This section determines the share of Ge replaced by C for which Si5Ge3Sn2 (Cm) has a volume per atom of 18.521 Å³, with a tolerance of 0.400 Å³. The calculations were done with VASP at the r2SCAN level. Only the settings 0, 33.3, 66.7 and 100 % can be run.

Run 1 at 100 % gives 16.090 Å³. Starting from an end setting gave a result that is too low. The search therefore proceeds in the one direction left open, to 66.7 %, where the result is 18.399 Å³. The deviation from the target is within the tolerance, which ends the search.